For Al2Pt (antifluorite), the biaxial strain in the (110) plane is sought that gives a volume per atom of 17.203 Å³ to within 0.010 Å³. Each setting is evaluated with PBEsol in the unnamed plane-wave code. Runs can be carried out at 0, +0.8, +1.6 and +2.4 %, and at no other settings.

A first calculation is made at 0 % and gives 17.088 Å³. Given that stretching a crystal usually gives it more volume, and that the present value is too low, the setting +1.6 % follows. Its result is 17.286 Å³. The last two runs, joined by a straight line, point to roughly +0.93 %. Since +0.8 % is the nearest setting available, it is calculated next and gives 17.207 Å³. At +0.8 %, the result of 17.207 Å³ lies within the tolerance, so the search is complete after three runs.